For InAlN2 (Cm), the biaxial strain in the (001) plane is varied until the density reaches 5.569 g/cm³, within 0.007 g/cm³. Each value comes from PET-MAD-S 1.6 in UPET. Runs are restricted to -0.75, 0, +0.75 and +1.5 %, and no other settings can be requested.

Starting at 0 %, the result is 5.516 g/cm³. The value so far is too low. Since stretching a crystal usually lowers its density, the next setting is -0.75 %, which gives 5.565 g/cm³. The result lies within the tolerance, and the search ends after two runs.